## Zr3HfS8 (P1): the strain along [100] under uniaxial stress required for a specified band gap

Calculations with PBE in CP2K 2026.2 were used to establish the strain along [100] under uniaxial stress at which Zr3HfS8 (P1) attained a band gap of 0.649 eV, with a tolerance of 0.008 eV. The grid of settings comprised -2.4, -1.6, -0.8 and 0 % only.

A first calculation was made at 0 % and gave 0.754 eV. The starting run was made at the end of the available range, and its value was too high. Only settings on one side were left, and -0.8 % was tried next. It gave 0.701 eV. A linear estimate from the last two runs placed the target near -1.58 %, so the next run was made at -1.6 %, the closest available setting. It gave 0.650 eV. This agreed with the target of 0.649 eV within the tolerance, and no more runs were needed after three runs.